**Crystals of space group P1 that contain sulfur selected by their band gap**

Among 9 crystals of space group P1 that contain sulfur, we search for one whose band gap equals 1.789 eV to within 0.060 eV. Each candidate is calculated in turn with r2SCAN in GPAW. All calculations start from crystal structures that were first relaxed with PBEsol.

The table below lists the mean atomic mass of each candidate, which is already known.

```json
[
  {"candidate": "Si3SnSe4S4", "mean atomic mass (u)": 54},
  {"candidate": "Mg2Ag4Ge2Te5S3", "mean atomic mass (u)": 85},
  {"candidate": "SiSn3Se4S4", "mean atomic mass (u)": 69},
  {"candidate": "SiSeS", "mean atomic mass (u)": 46},
  {"candidate": "SnSeS", "mean atomic mass (u)": 77},
  {"candidate": "Al3Ga5Te2Se2S4", "mean atomic mass (u)": 61},
  {"candidate": "Ge2SnPbSe2S2", "mean atomic mass (u)": 87},
  {"candidate": "SiSnSe2S2", "mean atomic mass (u)": 61},
  {"candidate": "GeSnSeS3", "mean atomic mass (u)": 61}
]
```

Earlier results for crystals of space group P1 that contain sulfur show that those with a higher mean atomic mass mostly have a smaller band gap. This trend guides the choice among the candidates.

The search starts with SiSnSe2S2, whose band gap is found to be 2.066 eV.

As the value is too high, the next candidate should have a higher mean atomic mass. For SiSn3Se4S4, with 69 u, the calculation gives 2.007 eV.

Being above the target, this result leads us to SnSeS, which has a higher mean atomic mass of 77 u. The calculation returns 1.768 eV.

This crystal is therefore the one being looked for, and the search stops.